## Search among crystals that contain magnesium for a chosen elastic constant C11

Among 14 crystals that contain magnesium, one is sought whose elastic constant C11 lies within 9.00 GPa of 55.85 GPa. Candidates are calculated one after the other, using SevenNet-0 in SevenNet 0.13.0.

Earlier calculations give the formation energy of each candidate. They are listed below.

| candidate | formation energy (eV/atom) |
|---|---|
| MgZnIn4N4F4 (F-43m) | -0.80 |
| Mg4CuS5 (I4/mmm) | -1.11 |
| Mg6ZnSn (P4/mmm) | -0.07 |
| Mg4TeSeS2 (R3m) | -1.21 |
| MgCd3Te2Se2 (P3m1) | -0.69 |
| MgGa2Se4 (I-4) | -0.80 |
| Sr3MgO4 (P4/mmm) | -2.59 |
| Mg2HfTiO6 (P4/mmm) | -2.57 |
| MgNiCu (P3m1) | 0.07 |
| Ca2MgSO6 (Fm-3m) | -2.12 |
| MgAg4Sn (F-43m) | -0.05 |
| MgScGaC2 (P-4m2) | 0.37 |
| MgZnSiGeO6 (R3) | -2.15 |
| Mg2Zn3Cd3O8 (P3m1) | -1.57 |

Earlier data on crystals that contain magnesium link the formation energy to the elastic constant C11. A higher formation energy there mostly means a lower elastic constant C11. This directs the search.

The first run is for Mg4CuS5. Its elastic constant C11 is 115.89 GPa. The result is above the target. The next candidate should have a higher formation energy. MgCd3Te2Se2, at -0.69 eV/atom, gives 50.96 GPa. This crystal is the one sought. The search ends.